AM05 calculations in VASP 6.6.1 are run on 14 crystals that contain tantalum, one at a time, until one shows a density of 6.7 g/cm³ within 0.4 g/cm³. The candidates and their known mean atomic masses:

<table>
<tr><th>candidate</th><th>mean atomic mass (u)</th></tr>
<tr><td>Ta2Mo2Si5Ge3 (Amm2)</td><td>76.01</td></tr>
<tr><td>HfTa2C3 (P-3m1)</td><td>96.07</td></tr>
<tr><td>Ti2TaAl6 (C222)</td><td>48.73</td></tr>
<tr><td>TaNbGaCo3 (P-6m2)</td><td>86.73</td></tr>
<tr><td>TaPtSi2 (P4/mmm)</td><td>108.05</td></tr>
<tr><td>LiTaO3 (cubic perovskite)</td><td>47.18</td></tr>
<tr><td>TaNbPtRu5 (Pmm2)</td><td>121.79</td></tr>
<tr><td>TaNb2C3 (P-3m1)</td><td>67.13</td></tr>
<tr><td>TaNbC2 (P4/mmm)</td><td>74.47</td></tr>
<tr><td>TaNbMoC2 (R3m)</td><td>78.77</td></tr>
<tr><td>NaTaO3 (cubic perovskite)</td><td>50.39</td></tr>
<tr><td>TaAlIr2 (P4/mmm)</td><td>148.09</td></tr>
<tr><td>TaMo3C4 (Pm-3m)</td><td>64.61</td></tr>
<tr><td>Ta2PtRu (I4/mmm)</td><td>164.51</td></tr>
</table>

The choice follows a trend from earlier results for crystals that contain tantalum: where the mean atomic mass is higher, the density is mostly higher as well.

We begin with TaMo3C4. Its density comes out as 10.4 g/cm³.

This is too high, so the next candidate has a lower mean atomic mass: LiTaO3, at 47.18 u. It gives 6.4 g/cm³.

This crystal is the match, and the search concludes.